The task is to find, among 10 crystals of two elements, one with a band gap of 3.13 eV ± 0.20 eV. The candidates are calculated one after another with PBE0@PBE in GPAW. The structures were not relaxed with the method used here but were obtained earlier with PBE. The mean atomic mass of each candidate is known beforehand. The values are:

```
candidate,structure,mean atomic mass (u)
BeTe,zinc blende,68.31
Na2S,antifluorite,26.01
WO3,P4/ncc,57.96
HfO2,I4_1/amd,70.16
GeO2,P3_221,34.88
Nb2O5,Cmmm,37.97
GeO2,P6_222,34.88
SiO2,P2_1,20.03
CdS,NiAs type,72.23
ZnO,rock salt,40.69
```

For crystals of two elements, earlier results suggest that a higher mean atomic mass usually comes with a smaller band gap, so the choice follows that trend. The calculation for Na2S, the first candidate, gives a band gap of 4.09 eV. A candidate with a higher mean atomic mass should bring the value down. The next one is GeO2 (P3_221), whose mean atomic mass is 34.88 u, and it gives 5.82 eV. The result for GeO2 (P3_221) moved away from the target, contrary to the rule of thumb. The mean atomic mass is therefore not all that determines the result. The search continues. Since the value exceeds the target, we turn to a crystal with a higher mean atomic mass, WO3 (57.96 u). Its result is 3.01 eV. The search ends here after three runs: this crystal meets the target.